The search covers 13 crystals that contain magnesium. Goal: a band gap of 1.575 eV, within 0.100 eV. Each candidate is run separately with PBEsol in VASP 6.6.1.

Known from earlier calculations, the formation energy values of the candidates are as follows.

```
candidate    structure  formation energy (eV/atom)
Mg2Sn3O5           R3m                      -1.603
Mg3CdH6F2         Amm2                      -0.868
Rb2Mg2I3Br3      P-6m2                      -1.572
Mg2Cd             Cmcm                      -0.090
Mg4GeSnO8         P3m1                      -2.280
CaMgSi2P4          I-4                      -0.510
MgZrInNi2         Cmmm                      -0.326
MgHg4Se5         I-4m2                      -0.395
MgCo3O4           Amm2                      -1.106
RbLiMgF4        P4/mmm                      -3.006
MgZn2Se3          Imm2                      -0.838
Mg2GaCuTe4       I-42m                      -0.494
Sr2Mg3As2O2     I4/mmm                      -1.731
```

For crystals that contain magnesium, a higher formation energy has mostly come with a smaller band gap in earlier results, and the choice uses this. Mg2GaCuTe4 comes first, with a band gap of 0.901 eV. To bring the value up, the next candidate has a lower formation energy: MgZn2Se3 (-0.838 eV/atom). It returns 1.605 eV. The search ends with MgZn2Se3, at 1.605 eV, after two runs.